Using PBEsol in VASP 6.6.1, I searched for the strain along [010] under uniaxial stress that brings the volume per atom of CeSi (Pnma) to 22.173 Å³, within 0.020 Å³. The settings are limited to -1.6, -0.8, 0, +0.8 and +1.6 %, so any run has to use one of them.

The search began at +0.8 %, with a result of 22.337 Å³. At this point the result was too high. It is known that stretching a crystal usually gives it more volume, and that told me which side to search on. The next setting was −0.8 %, with a result of 22.181 Å³. Since this lies within the tolerance, no further runs were needed. The search took two runs in total.